# The biaxial strain in the plane normal to [111] at which Al (fcc) reaches the wanted pressure

To find the biaxial strain in the plane normal to [111] at which Al (fcc) has a pressure of -2.0 GPa (within 0.6 GPa), I did a series of r2SCAN runs with the unnamed plane-wave code. Bear in mind that the only settings available for runs are -4.97, -4.86, -3.83, +2.29 and +4.76 %.

A first calculation at +4.76 % came out at -3.6 GPa. So far the value had come out too low. As stretching a crystal lowers the pressure in it, the sensible next step was +2.29 %, and that run gave -2.1 GPa. That falls within the tolerance, so no further runs were needed.